Aim: the share of Ag replaced by Li that brings the density of AgCl (rock salt) to 2.2 g/cm³, within 0.2 g/cm³. Method: PBEsol in Quantum ESPRESSO 7.5. The protocol allows runs at 0, 25, 50, 75 and 100 % and at no other settings.

Run 1 is at 0 %. It gives 5.9 g/cm³.
50 % is my second choice: the first run sat at one end of the available settings and returned a value that was too high, so the remaining options all lie on one side. The run with 50 % gives 4.0 g/cm³.
I estimate the target at about 97 % with a straight line through the previous two runs. Running at 100 %, the nearest setting, I obtain 2.2 g/cm³.
With this the target is met, and I close the search after three runs.

All runs described so far are summarized below in the order in which I carried them out.

```
share replaced (%)  density (g/cm³)
0                               5.9
50                              4.0
100                             2.2
```